Using SevenNet-l3i5 in SevenNet 0.13.0, I searched for the biaxial strain in the (001) plane at which BN (zinc blende) has a mean nearest-neighbour distance of 1.554 Å, within 0.001 Å. The available runs are at -2, -1, 0, +1 and +2 %, and computing at any other setting was not possible.

Starting at 0 %, the result is 1.567 Å.

Given that stretching a crystal usually moves its atoms apart and that the result is too high, -2 % is next. That run returned 1.555 Å.

That is within tolerance of the target, so the search stops here.